Screening crystals that contain lead for a target elastic constant C44

Goal: find which of 15 crystals that contain lead has an elastic constant C44 of 51.0 GPa, within 4.0 GPa. The elastic constant C44 is calculated for one candidate at a time with r2SCAN+rVV10 in the unnamed plane-wave code.

Earlier calculations give the formation energy of every candidate:

| candidate | structure | formation energy (eV/atom) |
|---|---|---|
| Ba2TiPbO6 | Fm-3m | -2.74 |
| SnPb2I6 | P-3m1 | -0.94 |
| Pb3I5Br | P3m1 | -1.04 |
| CdPbI4 | R-3m | -0.98 |
| WPbSe4 | I4_1/a | -0.30 |
| PbS | rock salt | -0.74 |
| Sr2HfPbO6 | Fm-3m | -2.79 |
| PbTiO3 | cubic perovskite | -2.59 |
| RbPb2AsBr2 | P-6m2 | -1.04 |
| HfAl2PbO6 | P4/mmm | -2.81 |
| SiPbS4 | P-4m2 | -0.35 |
| PbSb2O6 | R3 | -1.33 |
| MgPbO3 | R3c | -1.85 |
| ZrTiPb2O6 | P4/mmm | -2.64 |
| HfTiPb2O6 | P4mm | -2.71 |

The choice follows earlier results for crystals that contain lead: those with a higher formation energy mostly have a lower elastic constant C44. First candidate: Ba2TiPbO6, with an elastic constant C44 of 92.1 GPa. The value lies above the target. A higher formation energy is called for, and MgPbO3, at -1.85 eV/atom, gives 75.2 GPa. Following a straight line through the last two results, a formation energy of about -0.58 eV/atom should fit. PbS, with -0.74 eV/atom, is the nearest remaining and gives 20.1 GPa. A linear estimate from the last two results points to a formation energy near -1.36 eV/atom. The closest remaining candidate is PbSb2O6, at -1.33 eV/atom, which gives 50.4 GPa. The search ends here, with this crystal as the answer.